# The share of Ti replaced by Sn needed for a set lattice parameter c of TiSe (Pnma)

Search over share of Ti replaced by Sn for TiSe (Pnma), target lattice parameter c 6.5250 Å within 0.0200 Å, using PBEsol in the unnamed code. Choice of setting is restricted to 0, 6.25, 12.5 and 25 %.

At 12.5 % the result is 6.2626 Å.

Below target, direction unknown. Second run at 25 %: 6.5309 Å.

That meets the target of 6.5250 Å within tolerance after two runs. Search complete.